At which biaxial strain in the (001) plane does the mean nearest-neighbour distance of ZnCoTe2 (P-4m2) reach 2.479 Å, to within 0.001 Å? Calculations with CHGNet 0.3.0+D3(BJ) in the chgnet package are used to find out. Calculations can be run only at the following settings: -1.5, 0, +1.5 and +3 %.

The search starts at +1.5 %. The result there is 2.474 Å. The value so far is too low. Since stretching a crystal usually moves its atoms apart, the next setting to try is +3 %, which gives 2.479 Å. Since this is close enough to 2.479 Å, the search ends at this point.